### Finding the pressure that gives ReWS4 (P2_1/m) a chosen lattice parameter b

For ReWS4 (P2_1/m), a lattice parameter b of 3.1660 Å is targeted, with a tolerance of 0.0008 Å. The pressure is varied, and each setting is calculated with r2SCAN+D3(BJ) in VASP. The search is restricted to 0, 1, 2 and 3 GPa, since runs are possible at these settings alone.

The search begins at 0 GPa, which gives 3.1776 Å.

It is known that pressure usually shortens the lattice parameters. With the current value too high, this fixes the side on which the next setting lies. The run at 2 GPa gave 3.1664 Å. This result lies within the tolerance, so the search ends here.